Finding the pressure that gives WSiC2 (P3m1) the lattice parameter a we want

This example shows how to search for the pressure that brings the lattice parameter a of WSiC2 (P3m1) to 3.08 Å, within 0.01 Å. Each run is a PBEsol calculation in VASP 6.6.1. You cannot pick any setting you like, though. A run can be carried out at 0, 4, 8 and 16 GPa only.

At 0 GPa, the first run comes out at 3.10 Å. So far the value is too high. Since pressure usually shortens the lattice parameters, the next setting to try is 4 GPa, which gives 3.08 Å. This is within the tolerance, so the search ends here.